The task is to find the strain along [110] under uniaxial stress at which the uniaxial stress of AlGa4Co5 (P4/mmm) reaches −2.6 GPa, within 0.3 GPa. We answer it with PET-OMat-S calculations in UPET 0.3.1. Calculations are available only at -1.5, -0.75, +0.75 and +1.5 %, so the answer has to be chosen from among these settings.

We begin at +0.75 % and obtain 1.4 GPa. As the value we have is too high, we use the fact that more stretching needs more tensile stress to decide where to go next. This points to −0.75 %, for which the calculation gives −1.3 GPa. Drawing a straight line through the last two results, we expect the target near −1.47 %. We therefore run at −1.5 %, the closest available setting, and obtain −2.4 GPa. With this result inside the tolerance, the search is finished.